Among 13 films with (100) faces, a crystal with a work function of 3.88 eV, within 0.04 eV, was sought. Candidates were calculated one after another with PBEsol in GPAW 26.7.0. The mean nearest-neighbour distance of each candidate was known from earlier calculations and is listed in the table below.

| candidate | crystal structure | film | mean nearest-neighbour distance (Å) |
|---|---|---|---|
| PtF4(100) | Fdd2 | 7.0 Å | 1.88 |
| Ga3Co(100) | P4_2/mnm | 6.2 Å | 2.37 |
| WMoSi4(100) | Cmmm | 9.0 Å | 2.53 |
| LuCoCuP2(100) | I-4m2 | 5.6 Å | 2.34 |
| NiPd2RuGe2(100) | P4/nmm | 5.5 Å | 2.44 |
| Al4CuPt(100) | I422 | 12.2 Å | 2.51 |
| SrAl4(100) | I4/mmm | 13.2 Å | 2.78 |
| ZrGa3(100) | I4/mmm | 3.9 Å | 2.64 |
| BaMgGe(100) | P4/nmm | 6.9 Å | 2.94 |
| TaNbN2(100) | Imm2 | 5.9 Å | 2.10 |
| Zr3Ga2(100) | P4/mbm | 3.6 Å | 2.78 |
| NaGa4(100) | I4/mmm | 6.3 Å | 2.70 |
| TiAl3(100) | I4/mmm | 5.7 Å | 2.71 |

Since earlier results for films with (100) faces had mostly paired a larger mean nearest-neighbour distance with a smaller work function, this relation was used to pick the next candidate.

1. The search started with NiPd2RuGe2(100), for which the result was 4.65 eV.
2. A result that high called for a larger mean nearest-neighbour distance. The next candidate, ZrGa3(100), with a mean nearest-neighbour distance of 2.64 Å, gave 3.96 eV.
3. A linear estimate from the last two results placed the target near a mean nearest-neighbour distance of 2.66 Å. The closest remaining candidate was NaGa4(100), at 2.70 Å, which gave 3.87 eV.

This was the crystal that had been looked for, and the search ended.